Finding the share of In replaced by Al that gives In8Te2Se3S3 (P3m1) a target lattice parameter a

The lattice parameter a of In8Te2Se3S3 (P3m1) should come to 4.014 Å, within 0.020 Å. Runs with PBE+D3(BJ) in VASP 6.6.1 search for the share of In replaced by Al that gives it. Runs are possible only at 0, 12.5, 50, 75 and 100 %.

First run at 50 %: 3.888 Å. The result is too low. To find the direction, a second run is made at 0 %, which gives 4.057 Å. Drawing a straight line through the last two results puts the target near 13 %. The closest available setting is 12.5 %, which gives 4.005 Å. With this result inside the tolerance, the search is complete.